For PdO (P4_2/mmc), the pressure is sought at which an elastic constant C11 of 311.07 GPa is obtained, with a tolerance of 3.00 GPa. All runs were carried out with PBEsol in VASP. The settings accessible to the calculations are restricted to 0, 5, 10 and 15 GPa.

A first run at 5 GPa gives 264.56 GPa. With the value too low and the direction of change not yet known, a second setting, 15 GPa, is tried. This gives 309.45 GPa. With 309.45 GPa at 15 GPa, the target is met. In total, two runs were required.